This section searches 11 crystals of space group Pm for one whose minimum optical phonon frequency is 52.45 cm⁻¹, within 3.00 cm⁻¹. Each candidate is calculated separately with PET-OMat-S in UPET. Values of bulk modulus from earlier calculations are available for all candidates and are given below.

| candidate | bulk modulus (GPa) |
|---|---|
| V2NiPtSi4 | 157.2 |
| Ni3PdSi2Sn2 | 118.0 |
| Nb3Co3Si2GeSn | 153.6 |
| Si5Sn3 | 57.9 |
| Ti3WSi2Ge2 | 144.9 |
| Ge3PbTe2SeS | 31.3 |
| Ir4Si3Ge | 197.5 |
| Mg2ZnCdTe4 | 35.7 |
| HfCo2NiSi4 | 158.3 |
| HfSi3Ge2C2 | 116.8 |
| Fe2Ni3Pd3 | 166.4 |

For crystals of space group Pm, a higher bulk modulus has in earlier results usually been accompanied by a higher minimum optical phonon frequency. The next candidate was selected accordingly.

The first calculation, for V2NiPtSi4, yields a minimum optical phonon frequency of 120.24 cm⁻¹.

This result is too high, so a crystal with a lower bulk modulus is taken next: Mg2ZnCdTe4, with 35.7 GPa. It gives 31.47 cm⁻¹.

A linear estimate based on the two most recent results suggests a bulk modulus near 64.4 GPa. Calculated next is Si5Sn3, the nearest remaining at 57.9 GPa, giving 12.29 cm⁻¹.

The calculation for Si5Sn3 moved the result away from the target, in contradiction to the rule of thumb. The bulk modulus alone does not decide the outcome, and further candidates are calculated. To raise the result, a candidate with a higher bulk modulus is selected: Ni3PdSi2Sn2 (118.0 GPa), giving 74.32 cm⁻¹.

To lower the result, a candidate with a lower bulk modulus is selected: HfSi3Ge2C2 (116.8 GPa), giving 53.31 cm⁻¹.

As the result lies within the tolerance, the search ended with this crystal.